Volume per atom of Cs2NbCuSe4 (Fddd) as a function of pressure

This section describes a search for the pressure that brings the volume per atom of Cs2NbCuSe4 (Fddd) to 30.708 Å³, within a tolerance of 0.100 Å³. All runs used PET-OMAD-S in UPET 0.3.1. Runs could be performed only at 0, 0.5, 1 and 1.5 GPa.

A first run at 0 GPa gives 32.433 Å³. Our value is too high. We know that pressure lowers the volume per atom, so the next setting to try is 1 GPa, and it yields 30.659 Å³. The run at 1 GPa gives 30.659 Å³, which is close enough to 30.708 Å³. This took two runs in all. Interpolation between the runs suggests that the value equals 30.708 Å³ at about 0.972 GPa.